### Finding the strain along [010] under uniaxial stress that gives LaLuY2O6 (Pm) a chosen minimum direct gap

We want the strain along [010] under uniaxial stress that brings the minimum direct gap of LaLuY2O6 (Pm) to 3.95 eV. A deviation of up to 0.01 eV is accepted. The runs use PBEsol, in VASP 6.6.1. The available settings are -3, -2, -1 and 0 %. No others can be run.

Run one, at 0 %, returns 4.02 eV. Starting at an extreme setting gave a value that was too high. Only one direction is now open. The next run uses −1 % and returns 3.95 eV. This meets the target of 3.95 eV. We stop here.